At which biaxial strain in the (001) plane does the volume per atom of Al2InAs2N (I-4m2) come to 19.18 Å³, within 0.03 Å³? The question was answered with r2SCAN calculations carried out in VASP. Runs are available at -1, 0, +1 and +2 % and at no other settings, which means the setting in question can only be one of these.

The search begins at +1 %, where the result is 19.24 Å³. It is known that stretching a crystal usually gives it more volume. With the current value too high, this pointed the search toward 0 %, and the run there gave 19.10 Å³. The search ended without a setting inside the tolerance. Between the neighbouring settings 0 % and +1 %, the results bracket 19.18 Å³, yet both miss it by too much. The closest is +1 % with 19.24 Å³, while linear interpolation places the target near +0.6 %.